**Finding the strain along [100] under uniaxial stress that gives Nb2CN (P4/mmm) a chosen density**

To find the strain along [100] under uniaxial stress at which Nb2CN (P4/mmm) has a density of 8.012 g/cm³ within 0.007 g/cm³, runs at several settings are calculated with r2SCAN in VASP. Calculations are available only at 0, +1.5, +3 and +4.5 %.

The search begins at +3 %, which gives 7.901 g/cm³. So far the value is too low. It is known that stretching a crystal usually lowers its density, and this points to +1.5 % as the next setting. The calculation there gives 7.953 g/cm³. A straight line through the last two runs reaches the target at about -0.2 %. The nearest available setting is 0 %, which gives 8.008 g/cm³. The target is reached within the tolerance, and the search finishes here.